## Tuning the maximum zone-centre vibration frequency of SiS2 (Ibam) through the share of S replaced by Te

For SiS2 (Ibam), the aim is a maximum zone-centre vibration frequency of 560.38 cm⁻¹, within 10.00 cm⁻¹, and the quantity to be varied is the share of S replaced by Te. The calculations were carried out at the r2SCAN+D3(BJ) level in the unnamed plane-wave code. Calculations are, however, available only at 0, 25, 50, 75 and 100 %, so the answer must be drawn from these settings alone.

A first calculation at 100 % produces 413.35 cm⁻¹. 50 % is taken next, because the first run, made at the outermost setting, returned a value that was too low and so left only one direction open. The value at 50 % is 558.79 cm⁻¹. With the target met to within the tolerance, nothing further is required.